Target: a density of 5.399 g/cm³ (tolerance 0.004 g/cm³) for GeSn (Pmna), adjusted through the biaxial strain in the (001) plane. Method: WC, SIESTA 5.4.2. Within this data set, the setting takes the values -0.5, 0, +0.5 and +1 % only.

The initial calculation at 0 % yields 5.458 g/cm³.

Because stretching a crystal usually lowers its density and the present value is too high, setting +0.5 % was taken next. It gave 5.429 g/cm³.

A linear estimate based on the last two runs gives about +1.02 %. Of the available settings, +1 % is closest. It yields 5.401 g/cm³.

This is within the tolerance, and the search ends after three runs.

Table of all runs, in order of execution:

```
strain (%)	density (g/cm³)
0	5.458
0.5	5.429
1	5.401
```